We look for the pressure that brings the lattice parameter c of HfTaC2 (P4/mmm) to 4.505 Å (tolerance 0.005 Å), calculating with PBE in CP2K. The available settings are 0, 5, 10, 15 and 20 GPa, and no others.

The search begins at 0 GPa, with a result of 4.527 Å. The value so far is too high. Since pressure usually shortens the lattice parameters, the next setting to try is 5 GPa. It gives 4.502 Å. That is within the tolerance, so the search stops here.